**Which of the crystals of four elements has the wanted effective hole mass**

Which of 10 crystals of four elements has an effective hole mass of 0.331 mₑ, within 0.060 mₑ? I calculated the effective hole mass for one candidate at a time, using LDA in GPAW 26.7.0. Before these calculations, the structures were relaxed with PBE, a different method.

For each candidate, the minimum direct gap is known from previous calculations:

```
candidate         minimum direct gap (eV)
AlGaInP3 (Imm2)                     1.191
B4Sb2AsP (P-42m)                    0.861
SiGeSn2O8 (Cmmm)                    1.007
CaYGaO4 (I4mm)                      4.106
LaYAl2O6 (P-3m1)                    3.550
ZnCdSn2O6 (R3)                      0.994
YAl2InN4 (Pmm2)                     0.458
ZrSiGeN4 (Pm)                       1.812
GaInHgTe4 (I-4)                     0.459
GaAuGeSe4 (I-4)                     0.416
```

Among crystals of four elements, a larger minimum direct gap has mostly gone with a larger effective hole mass in earlier results. That guided the choice here.

First candidate: LaYAl2O6, giving 1.683 mₑ. The value is too high, so a smaller minimum direct gap is needed. AlGaInP3, at 1.191 eV, gives 0.206 mₑ. The value is too low, so a larger minimum direct gap is needed. ZrSiGeN4, at 1.812 eV, gives 1.383 mₑ. No crystal was found. Given the results so far and the rule that set the order of the search, the window for the minimum direct gap is 1.191 eV to 1.812 eV. None of the remaining candidates lies in that window. The closest result: AlGaInP3, with 0.206 mₑ.